A wanted Young's modulus among crystals of space group Pm-3m that contain nitrogen: work so far

My aim is a crystal among 10 crystals of space group Pm-3m that contain nitrogen with a Young's modulus of 156 GPa, give or take 6 GPa. I run SevenNet-l3i5 calculations in SevenNet for one candidate after another.

For each candidate, the formation energy from earlier calculations is listed below.

| candidate | formation energy (eV/atom) |
|---|---|
| Zr3InN4 | -1.128 |
| Y4PN3 | -1.455 |
| Ti4C3N | -1.167 |
| Hf3TiN4 | -1.772 |
| V4CN3 | -0.873 |
| Hf3NbN4 | -1.589 |
| VCo3N | -0.125 |
| Zr3NbN4 | -1.525 |
| Fe4N | -0.059 |
| Ti3NbN4 | -1.559 |

I used a trend from earlier results for crystals of space group Pm-3m that contain nitrogen. Those with a higher formation energy mostly have a lower Young's modulus.

The first calculation, for Hf3TiN4, gives 325 GPa. Above target, so the next candidate is V4CN3, with a higher formation energy of -0.873 eV/atom. It gives 189 GPa. Since the result is too high, I moved to VCo3N, whose formation energy is higher at -0.125 eV/atom. The result is 175 GPa. The value is above the target. I therefore chose Fe4N, with its higher formation energy of -0.059 eV/atom, and got 159 GPa. This meets the target: Fe4N gives 159 GPa, after four runs in total.